This section looks among 14 crystals that contain vanadium for one whose density lies within 0.300 g/cm³ of 4.372 g/cm³. Each candidate was calculated in turn with PET-OMAD-S in UPET 0.3.1.

For all candidates the mean atomic mass is known beforehand, as shown here.

| candidate | structure | mean atomic mass (u) |
|---|---|---|
| YVO4 | I4_1/a | 34 |
| V3Ir | Pm-3n | 86 |
| TiTaVC3 | I4mm | 53 |
| YNb5VSn6 | Cmm2 | 101 |
| VPt2Si3 | Pmc2_1 | 88 |
| Ta3VSi4 | Pmm2 | 88 |
| TaV | P4/mmm | 116 |
| TiVCN | P4/mmm | 31 |
| TaVS5 | I4mm | 56 |
| MgVAsO6 | Cm | 27 |
| LiVCu2S4 | P-42m | 39 |
| V3Sb | Pm-3n | 69 |
| Ti2VC3 | Immm | 30 |
| Sr2ScVO6 | P4/mmm | 37 |

Earlier results for crystals that contain vanadium show that those with a higher mean atomic mass mostly have a higher density, and I used this to guide the choice.

I began with TiVCN, which gave 5.694 g/cm³. To bring the value down, I chose MgVAsO6, whose mean atomic mass is lower at 27 u. Its result was 3.617 g/cm³. With the result too low, a higher mean atomic mass was called for, and Ti2VC3 (30 u) came next, giving 5.338 g/cm³. The results and the search rule place the wanted crystal at a mean atomic mass between 27 u and 30 u. Because no untried candidate lies in that range, the search ends here after three runs. Of the crystals computed, MgVAsO6 came nearest, at 3.617 g/cm³.